The goal is to find, among 11 crystals of four elements, a crystal with a formation energy of -1.4040 eV/atom. A deviation of 0.0800 eV/atom is accepted. The formation energy of each candidate is computed separately with MACE-MPA-0 in MACE 0.3.16. The candidates and their mean nearest-neighbour distances, known from earlier calculations, are shown in the table below.

```
candidate    structure  mean nearest-neighbour distance (Å)
Al6Sb2As3P        P3m1                                 2.64
Al3In2As3P2         Cm                                 2.44
Ba2LaTaO6         Amm2                                 2.16
Ir3RuSi3Ge          R3                                 2.51
Y2Sc2GaN5          R3m                                 2.30
AlGaCu2S4        I-42m                                 2.30
La2NbCoS6       P4/mmm                                 2.48
YGaH2O4             Pm                                 1.44
Mn3Co2NiGe6       Cmmm                                 2.45
MgZnNiAu        P4/mmm                                 2.65
Hf2TiCrN4         P2/m                                 2.16
```

Among crystals of four elements, a larger mean nearest-neighbour distance mostly goes with a higher formation energy. The search uses this rule to choose the next candidate.

We start with MgZnNiAu. The calculation gives -0.2803 eV/atom. The result exceeds the target. So we choose Y2Sc2GaN5, whose mean nearest-neighbour distance is smaller at 2.30 Å. Its result is -1.4182 eV/atom. This matches the target of -1.4040 eV/atom within the tolerance. It is the crystal that was sought.